## Finding the strain along [1-100] under uniaxial stress that gives GaInN2 (P3m1) the wanted mean nearest-neighbour distance

The goal is to find the strain along [1-100] under uniaxial stress at which the mean nearest-neighbour distance for GaInN2 (P3m1) comes to 2.0019 Å, within 0.0009 Å. I ran MACE-MPA-0 calculations in MACE 0.3.16 at several settings. For reference, the setup only allows runs at -4.5, -3, -1.5 and 0 %.

The first run, at 0 %, gives 2.0144 Å. The value so far is too high. Since stretching a crystal usually moves its atoms apart, the next setting to try is -3 %, which gave 2.0017 Å. This one is inside the tolerance, which ends the search. For exactly 2.0019 Å, interpolation between runs gives a setting of about -2.95 %.